## Screening of crystals of space group P-3m1 that contain oxygen for a target band gap

Question: which of 11 crystals of space group P-3m1 that contain oxygen has a band gap of 4.8 eV, within 0.2 eV? The band gap is calculated with r2SCAN+rVV10 in VASP 6.6.1, one candidate at a time. The calculations used structures previously relaxed with r2SCAN.

Known mean atomic mass of the candidates:

```
candidate   mean atomic mass (u)
Hf2SnO6                       64
Ca2SiO4                       25
Mg2ZnO3                       27
ScAl2GaO6                     26
Ba3MgNb2O9                    51
Hf2NbO6                       61
La2LuAl3O9                    45
GaTlAg2O4                     69
ZrHf2O6                       60
La2Al3BiO9                    47
La2ScAl3O9                    37
```

For crystals of space group P-3m1 that contain oxygen, earlier results indicate that the band gap is mostly smaller when the mean atomic mass is higher. This is used to select candidates.

The first candidate is Ba3MgNb2O9. Its band gap comes out as 3.3 eV.

Below target, so the next choice is La2ScAl3O9, with a lower mean atomic mass of 37 u. It yields 2.5 eV.

The rule fails for La2ScAl3O9, whose result is further from the target. The mean atomic mass is not all that counts. Since the result falls short of the target, the search turns to Ca2SiO4, whose mean atomic mass is lower, at 25 u. Its result is 4.9 eV.

This meets the target within the tolerance, and the search among the crystals ends here.